Using PET-OMat-S+D3(BJ) in UPET, the shear modulus is calculated candidate by candidate until one of the 10 crystals that contain arsenic comes within 0.90 GPa of 39.35 GPa.

Each candidate's mean nearest-neighbour distance comes from earlier calculations and is shown in the following table.

```
candidate       structure  mean nearest-neighbour distance (Å)
Al3In5Sb4As2P2         Cm                               2.5549
In4BSb3As2             Cm                               2.4903
AlGa4As5               Cm                               2.4575
In4SbAs2P           P-42m                               2.6339
SbAsTe2S              R3m                               2.8357
Cd2AsBr               R3m                               2.6450
Ga2In2Sb3As            Cm                               2.6088
Bi4AsTe4Br           C2/m                               3.0367
AlGa2BAs4              Pm                               2.2746
Sr3AsCl3            Pm-3m                               3.0251
```

Guided by earlier results for crystals that contain arsenic, the search assumes that a larger mean nearest-neighbour distance mostly means a lower shear modulus.

The search begins with Bi4AsTe4Br, which gives 17.71 GPa. That is too low, so a crystal with a smaller mean nearest-neighbour distance comes next: Al3In5Sb4As2P2, with 2.5549 Å. It gives 25.61 GPa. With the result too low, AlGa2BAs4 follows, having a smaller mean nearest-neighbour distance of 2.2746 Å. It gives 47.33 GPa. A straight line through the last two results puts the target at a mean nearest-neighbour distance of about 2.3776 Å. Of the remaining candidates, AlGa4As5 comes nearest (2.4575 Å), and it gives 39.59 GPa. This crystal is the one that was looked for, found after four runs.